# Which biaxial strain in the (0001) plane brings HfSe2 (CdI2 type) to the wanted volume per atom?

Our target is a volume per atom of 23.62 Å³ for HfSe2 (CdI2 type), within 0.02 Å³. We vary the biaxial strain in the (0001) plane and calculate each setting with CHGNet 0.3.0+D3(BJ) in the chgnet package. We restrict the search to -1.5, -1, -0.5 and 0 %, since the setup allows runs at these settings only.

The first run, at 0 %, gives 23.89 Å³.

The last run leaves the value too high. It is known that stretching a crystal usually gives it more volume. Accordingly, the next run takes −1 %, giving 23.63 Å³. This falls within the tolerance, which completes the search in two runs.